# Selecting one of the crystals of space group I-42m by minimum direct gap

The aim is to find which of 9 crystals of space group I-42m has a minimum direct gap of 1.7 eV, to within 0.1 eV. The minimum direct gap is calculated for one candidate at a time with HSE06 in VASP. Each structure had already been relaxed with PBE, and these calculations were performed on the resulting geometries.

The search is guided by the mean atomic mass, which is already known for all candidates:

| candidate | mean atomic mass (u) |
|---|---|
| ZnIn2Se4 | 87 |
| Cu2HgI4 | 119 |
| NaMn2InS4 | 47 |
| LiMn2InTe4 | 93 |
| Li3PSe4 | 46 |
| NaMn2InTe4 | 95 |
| NaMn2InSe4 | 70 |
| InAgSi2O6 | 37 |
| ScZn2CuSe4 | 69 |

In earlier work on crystals of space group I-42m, those with a higher mean atomic mass were mostly found to have a smaller minimum direct gap. Candidates are picked with this in mind.

ScZn2CuSe4 is taken first, and its minimum direct gap is 2.6 eV. The result lies above the target. The next choice, Cu2HgI4, has a higher mean atomic mass of 119 u and gives 1.7 eV. The result is within tolerance of the target, which identifies this as the crystal sought.